Finding the pressure that gives Li2HfF6 (P-31m) a target lattice parameter a

For Li2HfF6 (P-31m), the pressure is varied until the lattice parameter a reaches 4.8090 Å within 0.0100 Å. Each run is a PBEsol calculation in Quantum ESPRESSO 7.5. The data set covers 0, 3, 6 and 9 GPa and no intermediate settings.

First, at 0 GPa: 4.9622 Å. The value so far is too high. Since pressure usually shortens the lattice parameters, the next run uses 3 GPa, which gives 4.8790 Å. By a linear estimate from the last two runs, the target lies at about 5.5 GPa. Running at 6 GPa, the nearest available setting, gives 4.8136 Å. This is within the tolerance, so the search ends here.